Runs with PBEsol in the unnamed code determine at which share of S replaced by Se the lattice parameter c of Zn2CdHgS4 (Pm) comes to 7.00 Å, within 0.02 Å. Runs can be made at 0, 25, 50, 75 and 100 % and at no other settings.

At 100 %, the first run yields 7.23 Å.
With the value of the first run too high at the extreme setting, the search can proceed in one direction only. It continues with 50 %, giving 7.07 Å.
A straight line through the last two runs reaches the target at about 28 %. The nearest available setting, 25 %, gives 7.01 Å.
The result is within tolerance, which ends the search after three runs.